The question is which of 11 crystals of the Cu3Au type that contain rhodium reaches a mean nearest-neighbour distance of 2.7300 Å, with a tolerance of 0.0030 Å. MACE-MPA-0 calculations in MACE test one candidate at a time.

The known mean atomic masses of the candidates are listed below.

```
candidate  mean atomic mass (u)
TaRh3                     122.4
AuRh3                     126.4
VRh3                       89.9
Co3Rh                      69.9
TiRh3                      89.1
PdRh3                     103.8
Rh3Ru                     102.5
CoRh3                      91.9
HfRh3                     121.8
CrRh3                      90.2
Rh3Mo                     101.2
```

For crystals of the Cu3Au type that contain rhodium, earlier results show that the mean nearest-neighbour distance is mostly larger when the mean atomic mass is higher, so the next candidate is chosen with that in mind.

The first candidate is PdRh3, and its mean nearest-neighbour distance comes out as 2.7337 Å. The result is too high. Next is Rh3Mo, whose mean atomic mass is lower at 101.2 u, and it gives 2.7310 Å. Its result matches the target of 2.7300 Å within the tolerance, and the search stops after two runs.